### The formation energy across crystals that contain tantalum and the search for a chosen value

Calculations with PBE in Quantum ESPRESSO are used to search 13 crystals that contain tantalum for one whose formation energy comes to −2.9252 eV/atom, allowing a deviation of 0.1000 eV/atom, with one candidate calculated at a time. The mean atomic mass of each candidate is already known and is listed in the table below.

```json
[
  {"candidate": "Ti2TaCo8W", "structure": "P3m1", "mean atomic mass (u)": 77.7},
  {"candidate": "TaZnN2", "structure": "P-6m2", "mean atomic mass (u)": 68.6},
  {"candidate": "Ta2PtWSiGe3", "structure": "Pm", "mean atomic mass (u)": 123.3},
  {"candidate": "Ta3Cr3Ga2", "structure": "Pmm2", "mean atomic mass (u)": 104.8},
  {"candidate": "TaFeGePbO6", "structure": "F-43m", "mean atomic mass (u)": 61.3},
  {"candidate": "TaCo2Ir", "structure": "P4/mmm", "mean atomic mass (u)": 122.8},
  {"candidate": "TiTa2NbO8", "structure": "C2/m", "mean atomic mass (u)": 52.6},
  {"candidate": "TaPbAsO6", "structure": "P312", "mean atomic mass (u)": 62.1},
  {"candidate": "TaMoCN", "structure": "P3m1", "mean atomic mass (u)": 75.7},
  {"candidate": "Ca2TiTaO6", "structure": "P4/mmm", "mean atomic mass (u)": 40.5},
  {"candidate": "TaNbAg2O6", "structure": "P4/m", "mean atomic mass (u)": 58.6},
  {"candidate": "HfTa3C4", "structure": "Pm-3m", "mean atomic mass (u)": 96.2},
  {"candidate": "TiTa2VC2", "structure": "Pm", "mean atomic mass (u)": 80.8}
]
```

The choice of candidates is guided by earlier results for crystals that contain tantalum, in which the formation energy is mostly higher where the mean atomic mass is higher. The search opens with TaFeGePbO6, for which the formation energy comes to −1.5276 eV/atom. With the value too high, the next choice is Ca2TiTaO6, which has a lower mean atomic mass of 40.5 u and gives −2.9718 eV/atom. This crystal is therefore the one that was sought, and the search ends here.